Setting the density of SiGe2Pb (P-4m2) by varying the biaxial strain in the (001) plane

The aim is the biaxial strain in the (001) plane at which SiGe2Pb (P-4m2) has a density of 6.050 g/cm³, to within 0.007 g/cm³. Calculations use r2SCAN in GPAW 26.7.0. Runs are restricted to -1, -0.5, 0, +0.5 and +1 %, and the search is confined to these settings.

At 0 %, the first calculation gives 6.083 g/cm³. It is known that stretching a crystal usually lowers its density. Because the current value is too high, the next run used +1 % and obtained 6.015 g/cm³. Drawing a straight line through the last two results puts the target near +0.49 %. The run at +0.5 %, the nearest setting, gives 6.049 g/cm³. That result is within the tolerance, and the search stops after three runs.